The volume per atom of GaSe (P-6m2) as a function of biaxial strain in the (11-20) plane

For GaSe (P-6m2), we seek the biaxial strain in the (11-20) plane at which the volume per atom equals 24.1 Å³ within 0.1 Å³, using r2SCAN+D3(BJ) calculations in VASP. For reference, the available settings are -2, -1, 0, +1 and +2 %, and no others.

Starting at 0 %, the calculation gives 24.5 Å³.
It is known that stretching a crystal usually gives it more volume. With the current value too high, the next setting to try is -1 %, which yields 24.1 Å³.
This falls within the tolerance, so the search is complete.